# NbB2 (P6/mmm): share of Nb replaced by V required for a target linear thermal expansion coefficient at 300 K

For NbB2 (P6/mmm), the share of Nb replaced by V giving a linear thermal expansion coefficient at 300 K of 6.02 ×10⁻⁶/K within 0.10 ×10⁻⁶/K is sought by calculation (PET-OMAD-S, UPET). Runs can be set up at 0, 33.3, 66.7 and 100 %. Intermediate settings are not possible.

At 66.7 % the first run gives 5.74 ×10⁻⁶/K.

With the value too low and only one run so far, the next run is at 33.3 %. It gives 6.07 ×10⁻⁶/K. That meets the target 6.02 ×10⁻⁶/K within tolerance. Search stopped after two runs.